Which of the crystals of space group R3m that contain arsenic has the wanted estimated Vickers hardness

The question was which of 14 crystals of space group R3m that contain arsenic had an estimated Vickers hardness of 5.0 GPa, within 0.1 GPa. I calculated the estimated Vickers hardness for one candidate at a time with PET-OMAD-S in UPET 0.3.1. For each candidate, the volume per atom from earlier calculations is shown in the table.

```
candidate     volume per atom (Å³)
GaInAsN                     18.714
Al2Ga5Sb3As4                25.262
Al4Sb3As                    27.518
Ga5Sb4As                    27.330
Al5As2P3                    21.397
InBSbAs                     22.781
Al5SbAs4                    24.057
Ga5As2P2N                   19.259
Ga5SbAsP3                   22.128
Al3GaSb2As2                 25.930
In5As2P3                    26.510
Ga3In2As2P3                 23.255
Al8AsP7                     20.749
B5SbAs2P2                   13.583
```

Among crystals of space group R3m that contain arsenic, earlier results showed volume per atom and estimated Vickers hardness mostly moving in opposite directions: a larger volume per atom usually meant a lower estimated Vickers hardness. This guided the choice.

1. The search began with InBSbAs, for which I got 5.5 GPa.
2. The result was above the target, so the next candidate needed a larger volume per atom. I chose Ga3In2As2P3 (23.255 Å³), which gave 5.1 GPa.

That was within the tolerance of the target, so this crystal was the one I was looking for.